Target: a formation energy of -3.018 eV/atom, within 0.100 eV/atom, among 11 crystals that contain hafnium. Each candidate is calculated in turn using PBE in VASP. The candidates are listed below with their mean atomic mass, which is already known.

| candidate | structure | mean atomic mass (u) |
|---|---|---|
| HfMnInNi2 | P4_2/mnm | 93 |
| Hf8MnCo2Ni | C222 | 138 |
| HfTaSi2 | Pmmm | 104 |
| HfTi2VO8 | Pm | 38 |
| KScHf2O6 | Pmm2 | 54 |
| BaSrHfNbO6 | P4_2/mmc | 59 |
| Ba2HfReO6 | P4/mmm | 74 |
| Hf2MoCN2 | Imm2 | 82 |
| ZrHfSn2O8 | Pmmm | 53 |
| Hf2Ta3CrC6 | Cm | 85 |
| HfTi2C3 | C2/m | 52 |

The choice is guided by earlier results for crystals that contain hafnium: where the mean atomic mass is higher, the formation energy is mostly higher too.

First comes Hf2Ta3CrC6. Its formation energy is -0.614 eV/atom.

Above target. Next is HfTi2VO8, whose mean atomic mass is lower, at 38 u. It returns -2.966 eV/atom.

Close enough to -3.018 eV/atom, so this crystal is the one looked for.